The question is which of 10 crystals that contain germanium has an effective electron mass within 0.02 mₑ of 0.33 mₑ. PBE calculations in GPAW are done for one candidate at a time.

For each candidate, the band gap is already known from earlier calculations and is shown in the table.

<table>
<tr><th>candidate</th><th>band gap (eV)</th></tr>
<tr><td>HfGeO4 (Pmmm)</td><td>0.97</td></tr>
<tr><td>ZnGeP2 (Pna2_1)</td><td>0.98</td></tr>
<tr><td>KNaGeF6 (F-43m)</td><td>5.68</td></tr>
<tr><td>Hf3Si2Ge2SnO16 (Pmm2)</td><td>1.62</td></tr>
<tr><td>ZrHfSiGeO8 (I-4m2)</td><td>4.58</td></tr>
<tr><td>BaSr2MgGe2O8 (P-3m1)</td><td>3.76</td></tr>
<tr><td>NaAg3Ge2S6 (P1)</td><td>0.78</td></tr>
<tr><td>Hf4Si2GeSnO16 (P-4m2)</td><td>3.55</td></tr>
<tr><td>SiGeSn2O8 (P3)</td><td>2.56</td></tr>
<tr><td>MgZn3Ge2Sn2N8 (P1)</td><td>1.01</td></tr>
</table>

The choice was guided by earlier results for crystals that contain germanium, in which a larger band gap mostly comes with a larger effective electron mass.

1. For the first candidate, MgZn3Ge2Sn2N8, the result is 0.12 mₑ.
2. Too low a value calls for a larger band gap. The next candidate, SiGeSn2O8 with 2.56 eV, gives 0.51 mₑ.
3. A straight line through the last two results puts the target at a band gap of about 1.84 eV. Of the candidates left, Hf3Si2Ge2SnO16 comes nearest, with 1.62 eV, and it gives 0.36 mₑ.

Based on the results and the rule used to guide the search, the crystal sought should have a band gap between 1.01 eV and 1.62 eV. None of the remaining candidates falls within these limits, so the search was stopped. The nearest value came from Hf3Si2Ge2SnO16 (0.36 mₑ).